**Pressure required for a target lattice parameter a in Eu2ZnCd (P4/mmm)**

A target lattice parameter a of 3.6535 Å, with a tolerance of 0.0040 Å, is set for Eu2ZnCd (P4/mmm). The required pressure is located by calculations with PBEsol in VASP 6.6.1. No settings other than 0, 1, 2 and 3 GPa can be used for runs.

A value of 3.7096 Å results from the initial run at 0 GPa. Because pressure usually shortens the lattice parameters, and the value so far is too high, the search was moved to 1 GPa. A value of 3.6798 Å was found. A straight line through the last two runs reaches the target at about 1.9 GPa. The nearest available setting, 2 GPa, gives 3.6523 Å. The result is close enough to 3.6535 Å, so the search is ended. In total, three runs were made.

The runs described above are collected in the following table in chronological order.

```
pressure (GPa),a (Å)
0,3.7096
1,3.6798
2,3.6523
```